At which biaxial strain in the (0001) plane does Sc4InN5 (R-3m) attain a density of 5.196 g/cm³ within 0.010 g/cm³? I address this question with PET-MAD-S 1.6+D3(BJ) in UPET. For this question I was limited to 0, +0.8, +1.6 and +2.4 %.

I start at 0 % and obtain 5.326 g/cm³. At this point my result was too high. It is known that stretching a crystal usually lowers its density, so the next setting I chose was +0.8 %, and it yielded 5.260 g/cm³.

Following a straight line through the last two runs, the target should lie near +1.58 %. The nearest available setting, +1.6 %, gives 5.195 g/cm³. This matches the target of 5.196 g/cm³ within the tolerance, so I stopped the search after three runs.

For completeness, I list every run in the sequence in which it was carried out.

```json
[
  {"strain (%)": 0, "density (g/cm³)": 5.326},
  {"strain (%)": 0.8, "density (g/cm³)": 5.260},
  {"strain (%)": 1.6, "density (g/cm³)": 5.195}
]
```